### The band gap of MgHgS2 (P-4m2) versus the pressure, and where it meets the target

At what pressure does MgHgS2 (P-4m2) get a band gap of 1.117 eV, within 0.007 eV? Calculations with PBEsol in GPAW answer that. As for the grid, it covers 0, 1, 2 and 4 GPa and nothing in between, since no other settings could be run.

First try: 1 GPa, which gives 1.159 eV. To see which way to go from a value that is too high, a second run at 2 GPa is needed. It gives 1.196 eV. Drawing a straight line through the last two points puts the target near -0.1 GPa. At 0 GPa, the closest setting available, the result is 1.119 eV. That is within tolerance of the target, so the search stops here.